### GaInTeSe (R3m): density against biaxial strain in the (0001) plane

The task is to determine the biaxial strain in the (0001) plane that brings the density of GaInTeSe (R3m) to 5.57 g/cm³, allowing a deviation of 0.02 g/cm³. Each run is a PBE+D3(BJ) calculation in VASP. Consider only -2.4, -1.2, 0, +1.2 and +2.4 %, since runs at any other setting are not possible here.

The first run, at 0 %, gives 5.49 g/cm³.

With the value too low, the next setting is chosen on the side indicated by the fact that stretching a crystal usually lowers its density. This is -2.4 %, and the result is 5.67 g/cm³.

Drawing a straight line through the last two results puts the target near -1.1 %. The closest setting available is -1.2 %. It gives 5.58 g/cm³.

The tolerance is satisfied, and the search is complete.